# Selecting among crystals that contain aluminium by minimum direct gap

The question is which of 11 crystals that contain aluminium has a minimum direct gap of 0.4 eV, within 0.1 eV. The minimum direct gap is calculated with PBEsol in VASP, for one candidate at a time. The structures used here come from an earlier relaxation with PBE. The candidates and their known values of mean atomic mass are shown below.

| candidate | structure | mean atomic mass (u) |
|---|---|---|
| GaAl3N4 | P3m1 | 25.84 |
| LaAl2BiO6 | I-42m | 49.78 |
| TaNbAl2Pb4O12 | I4/mmm | 67.43 |
| AlGa3As2P2 | Cm | 55.99 |
| ScAlBi2 | R3m | 122.47 |
| LaScAl2O6 | P4/mmm | 33.38 |
| AlGa4InN6 | Cm | 42.06 |
| Sc2AlBiO6 | R3 | 42.19 |
| Sc2AlN3 | P-3m1 | 26.49 |
| YAl2N3 | P3m1 | 30.82 |
| Al2O3 | C2/m | 20.39 |

Among crystals that contain aluminium, the mean atomic mass and the minimum direct gap mostly move in opposite directions. So a higher mean atomic mass points to a smaller minimum direct gap. This guides the next choice.

The first candidate is Sc2AlN3. Its minimum direct gap comes out as 1.8 eV.

This is too high. So the next candidate should have a higher mean atomic mass. It is TaNbAl2Pb4O12, with a mean atomic mass of 67.43 u. It gives 1.2 eV.

By a linear estimate, the target needs a mean atomic mass of about 122.02 u. Among the remaining crystals, ScAlBi2 is closest (122.47 u). It gives 0.4 eV.

So this crystal meets the target of 0.4 eV. The search stops.